## Finding the thickness of a film with (001) faces that gives AuO2 (I4_1/amd) a target density of states near the Fermi level

At which thickness of a film with (001) faces does the density of states near the Fermi level of AuO2 (I4_1/amd) reach 1.7 states/eV per atom, within 0.1 states/eV per atom? Answered by PBEsol calculations in VASP 6.6.1. Settings other than 4.7, 7.1, 9.5 and 11.8 Å cannot be run.

First run at 9.5 Å: 1.0 states/eV per atom. Too low. A second run at 7.1 Å shows which way to go. It gives 1.1 states/eV per atom.

Right direction, not far enough. Next 4.7 Å: 1.7 states/eV per atom. This lies within tolerance. No further runs are needed.